The question was which of 15 crystals that contain silicon has a density of 7.9 g/cm³, within 0.2 g/cm³. I calculated the density one candidate at a time with PBE in VASP. The mean atomic mass was already known for every candidate, as listed below.

| candidate | mean atomic mass (u) |
|---|---|
| Si6SnC9 (P3m1) | 24.71 |
| Fe3Si (Pm-3n) | 48.91 |
| Si4GeSn3 (Pm) | 67.64 |
| SiC (P6_3mc) | 20.05 |
| Zr2HfTi4NbSi8 (Pmm2) | 54.37 |
| Hf2WMoSi8 (C222) | 71.79 |
| Nb4SiCN2 (C2/m) | 54.97 |
| Ni2SiGe (P2_1/m) | 54.53 |
| Ca3SiS (Pm-3m) | 36.08 |
| MnCo2Si (Heusler) | 50.22 |
| Ni2SiO4 (spinel) | 29.92 |
| AuSi2Pb2 (Aea2) | 133.51 |
| CaZrNi6Si4 (P6/mmm) | 49.65 |
| Al8Si2GeC3 (Cm) | 27.19 |
| Ti3PdSi4 (Pc) | 45.30 |

The guide here was a trend from earlier results for crystals that contain silicon, in which a higher mean atomic mass mostly comes with a higher density.

Starting with Al8Si2GeC3, I got a density of 2.8 g/cm³. To bring the value up, I chose Hf2WMoSi8, with a higher mean atomic mass of 71.79 u, and it gave 8.0 g/cm³. Since this is within the tolerance, this crystal is the answer, found after two runs.